At which strain along [1-100] under uniaxial stress does the density of MoN (WC type) reach 9.239 g/cm³, within 0.010 g/cm³? PBEsol calculations in VASP answer this. The answer is limited to the computed settings, which are -2, -1, 0, +1 and +2 %.

At 0 %, the starting point, the result is 9.208 g/cm³.

The current result is too low, and stretching a crystal usually lowers its density. The search therefore moves to −1 %. This gives 9.258 g/cm³. The target of 9.239 g/cm³ lies between the results for −1 % and 0 %, which are neighbouring settings, but neither result is within the tolerance. The closest is −1 %, with 9.258 g/cm³. A straight line between the two results reaches the target at about −0.6 %.